## The shear strain between [1-100] and [11-20] at which Al3GaO6 (R3) reaches the wanted minimum direct gap

The question was at which shear strain between [1-100] and [11-20] the minimum direct gap of Al3GaO6 (R3) reaches 4.524 eV, to within 0.010 eV. I've tried to answer it with PBE calculations in Quantum ESPRESSO. The calculations can only be run at 0, +2.25, +4.5 and +6.75 %.

Starting at 0 %, I obtained 4.655 eV.

The first run used a setting at one end of the range, and its result was too high. That leaves only the settings on one side, so I tried +2.25 % next, which gave 4.598 eV.

Going by a straight line through the two most recent runs, the target should lie near +5.2 %. I used the nearest available setting, +4.5 %, which gave 4.529 eV.

So +4.5 % does the job, giving 4.529 eV against the target of 4.524 eV, and it took three runs.